Among 10 crystals of three elements, we look for a band gap of 4.9 eV, within 0.1 eV. Calculations with HSE06@PBE in GPAW test the candidates one after another. All structures come from an earlier relaxation with PBEsol. Known beforehand is the mean atomic mass of each candidate:

| candidate | mean atomic mass (u) |
|---|---|
| GeSnSe4 (I-4) | 85 |
| Ca2BrN (R-3m) | 44 |
| NaLi2F3 (P-3m1) | 16 |
| Cd3SeS2 (P31m) | 80 |
| AlGa5N6 (Pm) | 38 |
| LiAlH4 (I4_1/a) | 6 |
| GaAl3N4 (Cc) | 26 |
| BaHgSe2 (R-3m) | 124 |
| CaZnO2 (R-3m) | 34 |
| Ge2SnN4 (I-42d) | 46 |

The choice is guided by earlier results. In crystals of three elements, a higher mean atomic mass mostly comes with a smaller band gap.

The search begins with Ca2BrN. It gives 3.7 eV. That is too low. So a crystal with a lower mean atomic mass comes next: GaAl3N4, whose mean atomic mass is 26 u. It gives 4.9 eV. The result matches 4.9 eV within the tolerance. The search among the crystals stops here.